Sr2ZrTiO6 (Pmm2): minimum direct gap as a function of pressure

The aim was to find the pressure at which the minimum direct gap of Sr2ZrTiO6 (Pmm2) reached 3.099 eV, within 0.010 eV. This was determined by calculations with r2SCAN in GPAW. The calculations were restricted to 0, 2, 4, 6 and 8 GPa, and no other settings were available.

The search began at 0 GPa, where the result was 3.303 eV. Because the opening run sat at an extreme of the range and its result exceeded the target, the search continued from the one side left open. Setting 4 GPa was tried next and yielded 3.161 eV. From a linear estimate based on the last two runs, the target was expected at about 5.7 GPa. The next run, at 6 GPa, gave 3.094 eV. This met the target of 3.099 eV within the tolerance, and no further runs were made.